I wanted to find, among 9 crystals that contain boron, one with an effective electron mass of 0.42 mₑ give or take 0.01 mₑ. Each candidate was calculated in turn with PBE in VASP 6.6.1. The table below lists the band gap of every candidate, as known from earlier calculations.

| candidate | band gap (eV) |
|---|---|
| LuScB2O6 (R-3) | 4.379 |
| LiPbBO4 (I-4) | 1.294 |
| GaInB2N4 (P3m1) | 0.891 |
| LiBS2 (R3m) | 1.059 |
| Al2GaBAs4 (Pm) | 0.417 |
| BaAl2B2O7 (R32) | 4.674 |
| BN (zinc blende) | 4.450 |
| Al2B3P2N3 (Cm) | 0.733 |
| LaGa3B4O12 (R32) | 4.244 |

Earlier results for crystals that contain boron suggest that the effective electron mass is mostly larger when the band gap is larger. That guided my choice.

1. I began with Al2GaBAs4. Its effective electron mass comes out at 0.17 mₑ.
2. That is too low. The next candidate has a larger band gap. It is LiBS2, at 1.059 eV, and it gives 0.49 mₑ.
3. The straight line through the last two points hits the target around a band gap of 0.919 eV. GaInB2N4 is closest among the rest, with 0.891 eV, and gives 0.31 mₑ.

Going through my results again, the search rule says the crystal I want should have a band gap somewhere from 0.891 eV to 1.059 eV. I checked the candidates I haven't run yet, and none of them lands there. The closest value I have is 0.49 mₑ, for LiBS2, so I'll leave the search at that.